We search 13 crystals that contain manganese for one with a net spin moment per atom of 1.3 μB to within 0.1 μB, computing each candidate in turn with revPBE in SIESTA 5.4.2. The crystal structures were relaxed beforehand with PBEsol. Previous calculations provide the following values of density of states near the Fermi level for the candidates:

| candidate | structure | DOS within 0.2 eV of the Fermi level (states/eV per atom) |
|---|---|---|
| Mn2CoCuSb2 | P-4m2 | 0.27 |
| MnNiPdGe | F-43m | 0.53 |
| MnFeNiPt | Pmmm | 1.15 |
| TiMnN2 | P6_3/mmc | 0.71 |
| MnNi | CsCl type | 0.74 |
| Hf2VMn4W | R-3m | 0.55 |
| Ba2Mn3As2O2 | I-4m2 | 0.33 |
| MnWB2 | Amm2 | 0.41 |
| MnIrSb | half-Heusler | 0.48 |
| Mn2ZnAl | P4/mmm | 0.67 |
| Mn2Fe5Pt | Amm2 | 1.06 |
| MnNiRhGe | F-43m | 0.78 |
| MnNi2Sn | Heusler | 0.60 |

For crystals that contain manganese, a larger net spin moment per atom has mostly been found together with a higher density of states near the Fermi level, and the selection relies on this. The first candidate is MnIrSb, with a net spin moment per atom of 1.0 μB. This is too low, so a crystal with a higher density of states near the Fermi level follows: MnNi2Sn, with 0.60 states/eV per atom. It gives 1.0 μB. Since the value lies below the target, we choose MnNi, a crystal with a higher density of states near the Fermi level (0.74 states/eV per atom). It returns 2.2 μB. The last two results, joined by a straight line, point to a density of states near the Fermi level of roughly 0.64 states/eV per atom. Mn2ZnAl, with 0.67 states/eV per atom, is nearest among those left and returns 1.3 μB. This is the crystal sought, and the search ends after four runs.